Which of 12 crystals that contain oxygen has a formation energy of −3.23 eV/atom, within 0.07 eV/atom? The formation energy is calculated with MACE-MPA-0 in MACE for one candidate at a time. Previously calculated volumes per atom of the candidates are as follows.

```json
[
  {"candidate": "BaCaHg2O4 (P4/mmm)", "volume per atom (Å³)": 17.1},
  {"candidate": "Ga2HgPb2O6 (R-3m)", "volume per atom (Å³)": 17.7},
  {"candidate": "Na6AgAuO4 (Cmmm)", "volume per atom (Å³)": 18.6},
  {"candidate": "La2Al3BiO9 (P-3m1)", "volume per atom (Å³)": 11.1},
  {"candidate": "MgZnSn4O10 (Amm2)", "volume per atom (Å³)": 13.5},
  {"candidate": "Na12In2CuAgO8 (Amm2)", "volume per atom (Å³)": 18.6},
  {"candidate": "Zn3CuO4 (Amm2)", "volume per atom (Å³)": 12.4},
  {"candidate": "GeSnO4 (P6_3mc)", "volume per atom (Å³)": 25.5},
  {"candidate": "Au2SeO2 (I4/mmm)", "volume per atom (Å³)": 13.9},
  {"candidate": "BaTiPbO4 (I4mm)", "volume per atom (Å³)": 15.3},
  {"candidate": "YScB2O6 (R-3)", "volume per atom (Å³)": 11.2},
  {"candidate": "TaNO (C2/m)", "volume per atom (Å³)": 13.9}
]
```

Among crystals that contain oxygen, a larger volume per atom mostly goes with a higher formation energy, according to earlier results. The search uses this.

The first candidate is BaCaHg2O4, with a formation energy of −1.52 eV/atom. Above target. YScB2O6, whose volume per atom is smaller at 11.2 Å³, gives −3.22 eV/atom. With a target of −3.23 eV/atom, this crystal meets the criterion, and no further crystals are needed.